Target for this series: a mean nearest-neighbour distance of 1.9495 Å for MgZnO2 (R3m), within 0.0020 Å, by adjusting the pressure. Calculations are done with LDA in CP2K. The accessible settings are limited to 0, 2, 4 and 8 GPa, and the answer is therefore confined to these values.

A first calculation was made at 0 GPa. It gave 1.9565 Å. Given that pressure usually brings the atoms closer together, a value that is too high indicates on which side the next setting should lie. Accordingly, 4 GPa was chosen and gave 1.9403 Å.

A straight line through the last two runs reaches the target at about 1.7 GPa. The nearest available setting, 2 GPa, gave 1.9484 Å. The target is thus met within the tolerance, and the search concludes.